Question: which of the 14 crystals of space group P-6m2 that contain nitrogen has a Debye temperature of 561 K, within 7 K? The Debye temperature is calculated with SevenNet-0 in SevenNet 0.13.0, one candidate at a time.

Already available for all candidates is the mean atomic mass:

```
candidate	mean atomic mass (u)
TaNbCN	75
ZrVN2	43
ZrHfN2	74
TiNb2CN2	46
HfTiN2	64
TiMo2CN2	47
ZrMo3N4	54
ZrHf3N4	85
Ta3V2N5	71
VMo2N3	47
Zr3MoN4	53
VW2N3	77
TaW2N3	98
Hf3MoN4	86
```

Among crystals of space group P-6m2 that contain nitrogen, a higher mean atomic mass has mostly gone with a lower Debye temperature in earlier results. The choice of candidate follows this trend.

1. First, ZrMo3N4. Result: 385 K.
2. Too low. Next candidate, lower in mean atomic mass: TiNb2CN2 (46 u), with 644 K.
3. Since the last result is too high, the next candidate has a higher mean atomic mass: Zr3MoN4, at 53 u, giving 476 K.
4. Below the target, so the choice moves to a lower mean atomic mass. TiMo2CN2 (47 u) gives 559 K.

The target is 561 K, and this crystal meets it. Total: four runs.